# Finding the biaxial strain in the (0001) plane that gives AlGaInAs3 (P3m1) the wanted density

Goal: the biaxial strain in the (0001) plane that brings the density of AlGaInAs3 (P3m1) to 4.93 g/cm³, within 0.02 g/cm³. Each run is a calculation with PBE in GPAW. The setup allows runs at -4.5, -3, -1.5 and 0 %, with no settings in between or beyond these.

I start at 0 %, which gives 4.72 g/cm³. The value so far is too low. Since stretching a crystal usually lowers its density, the next run moves to -3 %, which gives 4.94 g/cm³. The result is within the tolerance, so no further runs are needed. The search took two runs in total. An interpolation between runs gives about -2.86 % for exactly 4.93 g/cm³.